### Search over strain along [001] under uniaxial stress for a chosen volume per atom of Sb2S3 (Pnma)

Using r2SCAN+D3(BJ) in the unnamed plane-wave code, I search for the strain along [001] under uniaxial stress that gives Sb2S3 (Pnma) a volume per atom of 24.69 Å³, with a tolerance of 0.03 Å³. In this workflow I am limited to the settings -1, 0, +1 and +2 %.

I start at 0 %, which gives 24.61 Å³. So far the result has been too low. Stretching a crystal usually gives it more volume, which is why I chose +1 % for the next run. The result was 24.74 Å³. The search ends without a match. The target of 24.69 Å³ lies between the results for 0 % and +1 %, two neighbouring settings, but neither result is within the tolerance. The closest is +1 %, with 24.74 Å³. A straight line between the two results reaches the target at about +0.6 %.